Search log for Nb2Co7 (C2/m): which biaxial strain in the (100) plane gives a strain normal to the plane of 2.072 %, with a tolerance of 0.200 %? Each point is a MACE-MPA-0 calculation in MACE. Of all possible settings, only -1.6, -0.8, +0.8 and +1.6 % can be used in a run.

A first run is made at -0.8 % and gives 0.974 %. Result too low at this point. It is known that a crystal that is stretched in a plane usually gets thinner across it. Following that, -1.6 % was tried and gave 1.964 %. This meets the tolerance. Search finished.